## Setting the band gap of NaPN2 (I-42d) by biaxial strain in the (001) plane

The question is at which biaxial strain in the (001) plane the band gap of NaPN2 (I-42d) reaches 4.654 eV, within 0.020 eV. I answered it with PBE calculations in GPAW 26.7.0. The geometries come from an earlier relaxation with PBEsol. That is not the method behind the values here. The runs are limited to 0, +1.5, +3 and +4.5 %.

The first run, at 0 %, gives 4.718 eV. Since the first run already used a setting at the end of the range, there was nowhere to go but back. Its value had been too high. I moved to +3 %. That run gives 4.525 eV. A straight line through the last two runs reaches the target at about +1.0 %. The nearest available setting is +1.5 %, which gives 4.643 eV. So the answer is +1.5 %, where the result is 4.643 eV. The search took three runs.